**Finding the biaxial strain in the (0001) plane at which AlInSbP (R3m) reaches a target volume per atom**

At which biaxial strain in the (0001) plane does the volume per atom of AlInSbP (R3m) reach 27.100 Å³, within 0.090 Å³? This question is answered by calculations with PET-OMat-S in UPET. Only the settings -2.4, -1.2, 0, +1.2 and +2.4 % can be used in the calculations.

At 0 %, the calculation yields 27.957 Å³. The value obtained so far is too high. Since stretching a crystal usually gives it more volume, the next run uses -2.4 %, which gives 27.059 Å³. This result lies within the tolerance of the target, and the search ends here. By interpolation, the setting giving exactly 27.100 Å³ is about -2.29 %.